Finding the biaxial strain in the (11-20) plane that gives Cd5HgTe3S3 (P3m1) a wanted volume per atom

Our aim is to tune the biaxial strain in the (11-20) plane until the volume per atom of Cd5HgTe3S3 (P3m1) equals 31.6 Å³ within 0.1 Å³, with every step computed using MACE-MPA-0 in MACE 0.3.16. For this question we are restricted to runs at -1, 0, +1 and +2 %.

At +1 %, the initial run gives a value of 32.0 Å³. The result up to this point is too high. It is known that stretching a crystal usually gives it more volume, so the setting has to be shifted accordingly, and with 0 % the calculation gives 31.6 Å³. This lies within the tolerance of the target, so the search ends here.